A wanted elastic constant C44 among crystals of two elements

Task: among 9 crystals of two elements, find one with an elastic constant C44 of 213.0 GPa, within 6.0 GPa. I compute one candidate at a time, using SG4 in VASP. Known mean nearest-neighbour distances of the candidates, from earlier calculations:

```
candidate            mean nearest-neighbour distance (Å)
TeO3 (R-3c)                                         1.93
InSb (zinc blende)                                  2.82
Be2C (antifluorite)                                 1.87
AlO (I4/mmm)                                        1.92
HgS (zinc blende)                                   2.55
InAs (zinc blende)                                  2.63
HgSe (zinc blende)                                  2.66
InO (I4/mmm)                                        2.20
Mg2C (antifluorite)                                 2.35
```

For crystals of two elements, I know from earlier results that the elastic constant C44 is mostly lower when the mean nearest-neighbour distance is larger. I pick candidates accordingly. First candidate: InSb. Result: 26.3 GPa. Too low a result was obtained, and the next candidate, Be2C, was picked for its smaller mean nearest-neighbour distance of 1.87 Å. Its result is 214.8 GPa. This crystal fits, which ends the search.